To find where the volume per atom of Zn2SeS (P3m1) equals 20.71 Å³ within 0.03 Å³, we vary the pressure and calculate each setting with PBEsol in VASP 6.6.1. We compute this quantity only at 0, 0.5, 1, 1.5 and 2 GPa.

The first run, at 0 GPa, gives 20.80 Å³. Because pressure lowers the volume per atom and the present value is too high, we choose 0.5 GPa as the next setting. It gives 20.66 Å³. The search ends without a match. Setting 0.5 GPa gives the closest result, 20.66 Å³, while the target of 20.71 Å³ falls between the values for 0 GPa and 0.5 GPa. Interpolating linearly, we estimate that the target corresponds to about 0.32 GPa.